Strain along [11-20] under uniaxial stress required for a target volume per atom in SiO2 (P3_221)

The question is which strain along [11-20] under uniaxial stress brings the volume per atom of SiO2 (P3_221) to 12.719 Å³, within 0.010 Å³. Calculations with Vashishta in LAMMPS answer it. Runs are available only at -1, 0, +1 and +2 %.

First run, at +1 %: 12.650 Å³. The result so far is too low, and stretching a crystal usually gives it more volume. This points to +2 %, which gives 12.718 Å³. The result lies within tolerance. Total: two runs.